At which biaxial strain in the (0001) plane does the density of GaN (wurtzite) reach 6.01 g/cm³, within 0.01 g/cm³? We answer this with PBEsol+D3 calculations in GPAW 26.7.0. Only -2.25, -1.5, -0.75 and 0 % are available as settings for the runs.

We begin with 0 %, which gives 5.94 g/cm³. So far the result is too low. We know that stretching a crystal usually lowers its density, so the next run uses −1.5 % and gives 6.07 g/cm³. The linear estimate from the last two runs points to about −0.81 %, so we run the nearest setting, −0.75 %, and get 6.01 g/cm³. The result falls within the tolerance, and we stop after three runs.